A worked search through elemental crystals for a given Young's modulus

Among 10 elemental crystals, the one with a Young's modulus of 91.61 GPa is to be found, to within 4.00 GPa. The candidates are calculated one at a time in UPET with PET-MAD-S 1.6.

The table below gives the volume per atom for each candidate, as obtained in earlier calculations.

| candidate | structure | volume per atom (Å³) |
|---|---|---|
| Sn | Pm-3m | 28.6 |
| Ge | diamond | 23.0 |
| Mg | bcc | 22.5 |
| In | P6/mmm | 26.3 |
| Ir | fcc | 14.3 |
| Al | fcc | 15.9 |
| Ca | bcc | 42.8 |
| Cu | fcc | 11.5 |
| Ge | Ia-3 | 21.2 |
| Sb | R-3m | 31.7 |

The choice of candidates can be guided by earlier results for elemental crystals. In those, the Young's modulus was mostly lower when the volume per atom was larger.

To begin with, the Young's modulus of Sb is calculated. It is 53.58 GPa.

A smaller volume per atom should bring the value up, so Sn is chosen, with 28.6 Å³. Its result is 63.09 GPa.

By a linear estimate through the last two points, a volume per atom of about 19.3 Å³ would be needed. Of the candidates not yet calculated, Ge (Ia-3) comes nearest, at 21.2 Å³, and its result is 101.15 GPa.

From the last two results, a straight line suggests a volume per atom of about 23.1 Å³. The candidate closest to this is Ge (diamond), with 23.0 Å³, and a value of 89.78 GPa is found.

This crystal is therefore the one that was looked for, and the search is complete.